Screening crystals of space group Cm for a given density

The aim was to find, among 14 crystals of space group Cm, a crystal whose density is 5.07 g/cm³ to within 0.10 g/cm³. Each candidate was calculated separately using PBE+D3 in SIESTA. Below, the candidates are listed with their mean atomic mass, known in advance.

| candidate | mean atomic mass (u) |
|---|---|
| Bi2Sb2Te4SeS | 128.29 |
| AlGaIn2N4 | 47.80 |
| Ga7InSe4S4 | 65.44 |
| Cd5Pb3Te8 | 137.78 |
| Ga5SbAs4 | 77.01 |
| Cd4Hg3Te6Se | 135.43 |
| AlGaIn2Sb4 | 101.67 |
| Zn3PbTe2Se2 | 102.06 |
| AlGa5P6 | 46.79 |
| Mg3HgTeS3 | 62.16 |
| AlGaIn2P4 | 56.28 |
| GaInN2 | 53.14 |
| Al2GaIn2As5 | 72.79 |
| AlGaIn2As4 | 78.25 |

For crystals of space group Cm, previous results indicate that the mean atomic mass and the density tend to rise together: where the mean atomic mass is higher, the density is mostly higher as well. This informs the order of candidates. For the first candidate, AlGaIn2P4, the density comes out as 3.99 g/cm³. Since the result is below the target, I chose a crystal with a higher mean atomic mass, namely AlGaIn2As4 (78.25 u), which gave 4.95 g/cm³. Too low, so AlGaIn2Sb4 was next, as its mean atomic mass of 101.67 u is higher. The result was 5.15 g/cm³. With this result, the crystal sought has been found, after three runs.